The volume per atom of AlGa4SbAs4 (Cm) and the share of As replaced by P that delivers it

The aim here is to find the share of As replaced by P at which AlGa4SbAs4 (Cm) has a volume per atom of 24.4 Å³, give or take 0.1 Å³, using calculations with GFN1-xTB in tblite 0.8.0. The calculations can only be run at a fixed set of settings, however: 0, 25, 50 and 75 %.

A first calculation at 50 % comes out at 23.7 Å³. So far the value is too low, and with a single run there is no telling which direction helps. At 0 %, the second run gives 24.4 Å³. The result is within the tolerance, so the search finishes after two runs.